The question is which of 8 crystals that contain arsenic has a minimum optical phonon frequency of 106.1 cm⁻¹, within 3.0 cm⁻¹. I calculate the minimum optical phonon frequency with PBE in GPAW, one candidate at a time.

The table below lists the volume per atom of each candidate from earlier calculations.

| candidate | volume per atom (Å³) |
|---|---|
| GaInBiAs (R3m) | 31.32 |
| AlAsN2 (P3m1) | 14.46 |
| In3SbAs2 (P3m1) | 31.59 |
| GaBSbAs (Pmm2) | 21.09 |
| GaInSbAs (Pmm2) | 29.71 |
| Ru2SiAs (Heusler) | 13.70 |
| Cu2AsCl (P3m1) | 19.29 |
| Ga2BiAs (P-4m2) | 28.43 |

Earlier results for crystals that contain arsenic show that those with a larger volume per atom mostly have a lower minimum optical phonon frequency. This relation guides the choice among the candidates.

Starting with GaInSbAs, I obtain a minimum optical phonon frequency of 49.5 cm⁻¹. That is too low, so the next candidate should have a smaller volume per atom. I chose Cu2AsCl, whose volume per atom is 19.29 Å³. It gives 55.0 cm⁻¹. Since the result is below the target, I picked a crystal with a smaller volume per atom: Ru2SiAs, at 13.70 Å³. It gives 156.0 cm⁻¹. A straight line through the last two points gives a target volume per atom of roughly 16.46 Å³. Among those left, AlAsN2 is closest at 14.46 Å³, and its result is 107.7 cm⁻¹. That is within tolerance of the target, so this is the crystal the search was for.